Using GPAW with PBEsol, I searched for the pressure at which the c-axis Drude plasma energy of MoSi2 (I4/mmm) comes to 2.982 eV, within 0.010 eV. The runs are limited to the following settings: 0, 3, 6 and 12 GPa.

Starting at 0 GPa gives 2.748 eV. First run: an extreme setting, and the value is too low. There is nothing further out in that direction, so the search moves the other way. 6 GPa gives 2.866 eV.

The last two runs, joined by a straight line, hit the target at roughly 11.9 GPa. 12 GPa is the nearest setting I can use, and it gives 2.980 eV. This one is inside the tolerance, and the search ends with three runs.